### Selection by defect formation energy among point defects in crystals that contain titanium

Among 14 point defects in crystals that contain titanium, one with a defect formation energy of 4.1 eV, within 0.4 eV, is sought. The defect formation energy is calculated for one candidate at a time at the r2SCAN level with VASP 6.6.1. Earlier calculations provide the maximum shift of a host atom of every candidate, and these values are collected below.

| candidate | crystal structure | defect | max. shift of a host atom (Å) |
|---|---|---|---|
| Sr2ZrTiO6 | I4/m | Sr vacancy, cell of 29 atoms | 0.29 |
| TiSiC2 | P3m1 | Ti vacancy (site 3 of 3), cell of 35 atoms | 0.21 |
| TiMoN | P3m1 | Ti vacancy, cell of 26 atoms | 0.06 |
| TiSi | Pnma | Ti interstitial, cell of 33 atoms | 2.25 |
| Sr2TiNbO6 | P4/mmm | O vacancy (next to 2 Nb), cell of 29 atoms | 0.14 |
| HfTi2TaSi8 | Pm | Hf-on-Ti antisite (site 2 of 2), cell of 24 atoms | 0.06 |
| TiMoC2 | R-3m | Ti-on-Mo antisite, cell of 28 atoms | 0.02 |
| TiTaCN | R3m | Ti vacancy, cell of 27 atoms | 0.15 |
| TiSi2 | Cmcm | Si vacancy (8-fold site), cell of 29 atoms | 0.09 |
| HfTiN2 | P4/mmm | N vacancy (next to 4 Hf and 2 Ti), cell of 31 atoms | 0.01 |
| Ti2NbAl9 | C2/m | Al vacancy (site 4 of 4), cell of 23 atoms | 0.05 |
| TiAl2 | Pmmn | Al-on-Ti antisite, cell of 24 atoms | 0.06 |
| TiTaPb2O6 | P4/mmm | Pb vacancy, cell of 29 atoms | 0.24 |
| TiN | rock salt | N interstitial, cell of 33 atoms | 0.65 |

Earlier results for point defects in crystals that contain titanium show that a larger maximum shift of a host atom mostly goes with a higher defect formation energy, and this trend is used to guide the choice of candidates. The Ti vacancy in TiSiC2 is calculated first and gives 7.8 eV. The result lies above the target, and the next candidate is therefore the N vacancy in HfTiN2, whose maximum shift of a host atom is smaller at 0.01 Å. A value of 3.9 eV is obtained. The target of 4.1 eV is thus met by this crystal, and no further candidates were examined.